Exercise: tuning the minimum direct gap of Al3As2P (P3m1) through the biaxial strain in the (0001) plane

Problem: at which biaxial strain in the (0001) plane does the minimum direct gap of Al3As2P (P3m1) reach 2.708 eV, within 0.010 eV? We answer this with calculations using HSE06@PBE in GPAW. All crystal structures had been optimized with PBEsol before the calculations. The allowed settings are 0, +0.5, +1 and +1.5 %, and no others.

Step 1: run at 0 %. The value is 2.966 eV.

The first setting lies at the end of the range. Its value is too high. So the search continues on the one side that is left, with +0.5 %. This gives 2.910 eV.

We keep going in the same direction, to +1 %. The value there is 2.832 eV.

From the last two points, a straight line predicts the target at roughly +1.79 %. We choose +1.5 %, which is closest. The result is 2.710 eV.

This lies within the tolerance, so we are done.